### Locating the biaxial strain in the (0001) plane at which ZnSiN2 (R3m) reaches a set maximum zone-centre phonon frequency without LO shift

The aim is to find the biaxial strain in the (0001) plane at which ZnSiN2 (R3m) has a maximum zone-centre phonon frequency without LO shift of 956.2 cm⁻¹, to within 0.8 cm⁻¹. Calculations use MACE-MPA-0 in MACE. The available runs cover 0, +0.5, +1 and +1.5 % and no other settings.

The search begins at 0 %, which gives 966.7 cm⁻¹. Run one was made at the edge of the available settings. Its value was too high, which leaves settings on one side only. Setting +0.5 % comes next and gives 961.4 cm⁻¹. The straight line through the last two results meets the target at roughly +0.99 %. Running at the nearest setting, +1 %, gives 956.3 cm⁻¹. With this, the target is met and the search is complete.